The aim is to find, among 8 crystals that contain niobium, a crystal with an effective electron mass of 0.78 mₑ within 0.02 mₑ. Candidates are calculated one after another with PBEsol in VASP 6.6.1. The band gap of each candidate is known from earlier calculations and is listed below.

```
candidate    structure  band gap (eV)
K3TaNb2O9       P4/mmm            1.5
NaLiNb2O6          R3m            2.5
KNa2TaNb2O9         Pm            1.9
NbAsO5          P4/nmm            3.3
SrLi2Nb2O7      I4/mmm            1.6
Ca2NbAlO6        Fm-3m            3.0
Cs2TaNbO6        Fm-3m            1.5
TaNbZnO6        P4_2nm            2.5
```

Earlier results for crystals that contain niobium show that those with a larger band gap mostly have a larger effective electron mass. This guides the choice of candidates. The first candidate is K3TaNb2O9, and its effective electron mass comes out as 0.39 mₑ. The value falls short of the target, so the next choice is NaLiNb2O6, whose band gap is larger at 2.5 eV. Its result is 0.75 mₑ. This is too low, so a crystal with a larger band gap is tried next: Ca2NbAlO6, whose band gap is 3.0 eV. It gives 0.79 mₑ. This is the crystal that was sought, and no further candidates need to be checked.